## Setting biaxial strain in the (0001) plane so that Ge3Bi2Te6 (R3m) has the wanted volume per atom

r2SCAN+rVV10 calculations in VASP are used to find the biaxial strain in the (0001) plane at which Ge3Bi2Te6 (R3m) has a volume per atom of 30.45 Å³, to within 0.02 Å³. Only the settings -0.5, 0, +0.5 and +1 % are open for runs.

First run at 0 %: 30.58 Å³. Current value: too high. It is known that stretching a crystal usually gives it more volume. This points to −0.5 % as the next setting, and it gives 30.44 Å³. That is near enough to 30.45 Å³, so the search ends after two runs.